Here 13 crystals that contain rubidium are searched for a mean nearest-neighbour distance of 2.81 Å, within 0.06 Å, with one candidate at a time calculated by revPBE+D3(BJ) in CP2K.

The table below lists the mean atomic mass, already known, for each candidate.

<table>
<tr><th>candidate</th><th>structure</th><th>mean atomic mass (u)</th></tr>
<tr><td>Rb2GeSnIBr5</td><td>Pmmm</td><td>88.9</td></tr>
<tr><td>RbKAl2Ge2O8</td><td>P3</td><td>32.3</td></tr>
<tr><td>RbBr</td><td>rock salt</td><td>82.7</td></tr>
<tr><td>RbNaI2O8</td><td>R-3m</td><td>40.9</td></tr>
<tr><td>RbKO</td><td>P4/nmm</td><td>46.9</td></tr>
<tr><td>Rb3Bi</td><td>Fm-3m</td><td>116.3</td></tr>
<tr><td>RbAlGeO4</td><td>P6_3</td><td>35.6</td></tr>
<tr><td>RbAgO</td><td>P4/nmm</td><td>69.8</td></tr>
<tr><td>Rb2InAgBrCl5</td><td>I4mm</td><td>65.1</td></tr>
<tr><td>Rb2InAgBr5Cl</td><td>I4mm</td><td>82.9</td></tr>
<tr><td>Rb2SnPbBr6</td><td>P4/mmm</td><td>97.6</td></tr>
<tr><td>Rb2InAgCl6</td><td>Fm-3m</td><td>60.6</td></tr>
<tr><td>RbNaO</td><td>P4/nmm</td><td>41.5</td></tr>
</table>

Among crystals that contain rubidium, a higher mean atomic mass has mostly gone with a larger mean nearest-neighbour distance in earlier results, and this guides the search.

The first candidate is RbBr, and its mean nearest-neighbour distance comes out as 3.49 Å.

Next, because the value is too high, comes RbKO, whose mean atomic mass of 46.9 u is lower. Its result is 2.59 Å.

A straight line through the last two results puts the target at a mean atomic mass of about 55.7 u. Of those left, Rb2InAgCl6 comes nearest (60.6 u), and it gives 2.79 Å.

Since this is within the tolerance of the target value, this crystal is the one that was looked for, found after three runs.